Finding a crystal with the required change in volume per atom among point defects in crystals that contain indium

We seek, among 13 point defects in crystals that contain indium, one with a change in volume per atom of -4.893 % (tolerance 0.300 %). Candidates are calculated one by one with GFN1-xTB in tblite. The following table lists the distance to the site's neighbours for each candidate, taken from earlier calculations.

| candidate | crystal structure | defect | mean distance to neighbours (Å) |
|---|---|---|---|
| In5As4P | R3m | Sb-doped, cell of 30 atoms | 2.7927 |
| InAs | wurtzite | 25% Si | 2.4432 |
| In3As2P | Pmm2 | S-doped, cell of 24 atoms | 2.6044 |
| Ga3In3As4P2 | Pm | Si-doped, cell of 24 atoms | 2.5547 |
| In2AsP | P3m1 | 25% Ge | 2.4698 |
| Ga4InAs5 | I-4 | 8.33% Be | 2.3035 |
| Al2InP3 | P3m1 | Mg-doped, cell of 24 atoms | 2.4971 |
| Al7InAs2P6 | C2 | Ge-doped, cell of 32 atoms | 2.5562 |
| In6SbP5 | Pm | Zn-doped, cell of 24 atoms | 2.5188 |
| Al2InAsP2 | Cm | 12.5% Se | 2.5933 |
| Ga3InP4 | R3m | Hg-doped, +3% biaxial strain in the (0001) plane, cell of 32 atoms | 2.5790 |
| In6SbAs2P3 | P31m | S-doped, cell of 36 atoms | 2.6132 |
| In5AsP4 | R3m | 8.33% Sn | 2.7679 |

Earlier results for point defects in crystals that contain indium show that those with a larger distance to the site's neighbours mostly have a larger change in volume per atom. This guides the choice.

First, InAs with 25% Si: -6.917 %.

Below target, so the next candidate has a larger distance to the site's neighbours. This is Si-doped Ga3In3As4P2, at 2.5547 Å, giving 0.139 %.

A linear estimate from the last two results gives a distance to the site's neighbours of roughly 2.4752 Å. The closest remaining candidate is In2AsP with 25% Ge, at 2.4698 Å, which gives -4.930 %.

We have found the crystal matching -4.893 %, after three runs.